The search looked for a formation energy of -1.633 eV/atom, within 0.100 eV/atom, among 14 crystals of space group Cmm2. Each candidate was calculated in turn in VASP at the PBE level. The mean atomic mass was already known for each candidate and is listed below.

```
candidate,mean atomic mass (u)
Si5Sn2Pb,73.1
HoMn4Cr2Sn6,92.4
ZrFe3Mo3Sn6,96.8
PrTl6Ni2Cu4,133.8
NbCu3Te2S2,75.4
Zn3Cd3C2S2,62.2
Hf2NbSiO8,50.5
Ta2Nb2CN3,75.2
Na3LiBr2Cl2,38.3
HfTiV2O8,38.0
Ta2NbVO8,52.8
ScAlGa2N4,33.4
SrCaZn5Ni5,62.3
Rb2K2SeS4,50.7
```

The search was guided by a trend seen earlier for crystals of space group Cmm2: where the mean atomic mass was higher, the formation energy was mostly higher as well.

The search began with NbCu3Te2S2, which gave -0.275 eV/atom. Too high. The search moved to a lower mean atomic mass and chose Na3LiBr2Cl2, at 38.3 u, which gave -1.686 eV/atom. This was the crystal sought, and the search ended after two runs.